The question is which of 14 crystals of space group Amm2 has a formation energy of −1.33 eV/atom, to within 0.07 eV/atom. Candidates are calculated one after the other with PBEsol in GPAW.

The mean nearest-neighbour distance of every candidate is known from earlier calculations. The following table collects these values.

| candidate | mean nearest-neighbour distance (Å) |
|---|---|
| Si5GeSnC | 2.2014 |
| Mg3ZnS3O | 2.1482 |
| Hf2In3Au3 | 2.9035 |
| Mg2ZnCdSeS3 | 2.4266 |
| Hf3Ti3Al2Ni | 2.6582 |
| RbInCu2O4 | 1.9938 |
| MgZn3O4 | 1.9429 |
| K2PtI3Br | 2.7849 |
| SrTaPbBiO6 | 2.0734 |
| NbWSi4 | 2.6098 |
| NbS2F | 2.1418 |
| BaTi2PbO6 | 2.0316 |
| MgZn2CdO4 | 1.9859 |
| La2CuPdSi4 | 2.5999 |

Among crystals of space group Amm2, the mean nearest-neighbour distance and the formation energy mostly rise together, according to earlier results. The search uses this relation.

First, BaTi2PbO6 is examined. Its formation energy is −2.77 eV/atom. Since the result is too low, a candidate with a larger mean nearest-neighbour distance is chosen. La2CuPdSi4 has a mean nearest-neighbour distance of 2.5999 Å and gives −0.61 eV/atom. A straight line through the last two results puts the target at a mean nearest-neighbour distance of about 2.4105 Å. Of the remaining candidates, Mg2ZnCdSeS3 comes nearest, with 2.4266 Å. It gives −1.00 eV/atom. A linear estimate from the last two results places the target near a mean nearest-neighbour distance of 2.2800 Å. The closest remaining candidate is Si5GeSnC, at 2.2014 Å. Its result is 0.36 eV/atom. The rule of thumb fails for Si5GeSnC, whose result lies further from the target. Other factors besides the mean nearest-neighbour distance must play a role. The search proceeds. Since the result is too high, a candidate with a smaller mean nearest-neighbour distance is chosen. SrTaPbBiO6 has a mean nearest-neighbour distance of 2.0734 Å and gives −2.05 eV/atom. The last two results define a straight line that meets the target at a mean nearest-neighbour distance near 2.1116 Å. The candidate NbS2F, with 2.1418 Å, comes closest. The calculation gives −1.29 eV/atom. This is the crystal that was looked for. No further candidate needs to be examined.